Among 16 crystals that contain magnesium, we look for a shear modulus of 234.20 GPa, allowing 3.00 GPa. Candidates are calculated one after another with PBEsol in VASP 6.6.1. For each candidate, the volume per atom is already known from earlier calculations:

| candidate | structure | volume per atom (Å³) |
|---|---|---|
| MgCO3 | R-3c | 9.28 |
| BaMgAg2P2O8 | P-3m1 | 12.35 |
| MgCdAg2 | Heusler | 17.86 |
| MgSc6CdC2 | Fm-3m | 18.78 |
| MgTi3B8 | P6/mmm | 8.59 |
| Mg6Te5Se | Cm | 32.09 |
| MgAgF3 | cubic perovskite | 11.93 |
| Mg8Si3Ge | Pm-3m | 21.16 |
| Mg2TiSiO6 | Cm | 10.82 |
| Mg3Zn2O5 | C2/m | 9.50 |
| MgZn2CdS4 | P3m1 | 21.38 |
| Na4MgZn3As4 | I-42m | 20.57 |
| Mg3ZnS4 | P-43m | 21.68 |
| MgHgS2 | P-4m2 | 23.91 |
| Mg3ZnS2O2 | Cmmm | 13.72 |
| CaMg2Sb2 | P-3m1 | 27.86 |

In earlier results for crystals that contain magnesium, candidates with a larger volume per atom were mostly those with a lower shear modulus. This informs which one we try next.

MgCO3 comes first, and its shear modulus is 67.32 GPa. The result is below the target. Next is MgTi3B8, with a smaller volume per atom of 8.59 Å³, giving 235.01 GPa. This crystal is the one we were looking for, and the search ends here after two runs.